Calculations with LAK in VASP 6.6.1 were performed for one candidate at a time, to identify which of 8 crystals of space group R-3m has an effective electron mass of 0.50 mₑ within 0.01 mₑ. The structures used in these calculations had previously been relaxed with r2SCAN.

For each candidate, the minimum direct gap is available from earlier calculations and is given in the following table.

```
candidate	minimum direct gap (eV)
Sr2HgB2O6	2.082
CsYSe2	3.032
CsLaSe2	2.895
Li3AgSe2	2.313
ZrHf3O8	4.347
Sc4InN5	2.005
CsScSe2	2.504
KYS2	3.660
```

For crystals of space group R-3m, earlier results indicate that the effective electron mass tends to be larger when the minimum direct gap is larger. This was used to select the next candidate. The search starts with Sr2HgB2O6, which gives 0.39 mₑ. The result is too low. The next candidate, Li3AgSe2, has a larger minimum direct gap (2.313 eV) and gives 0.49 mₑ. This crystal is the one sought, and the search ends after two runs.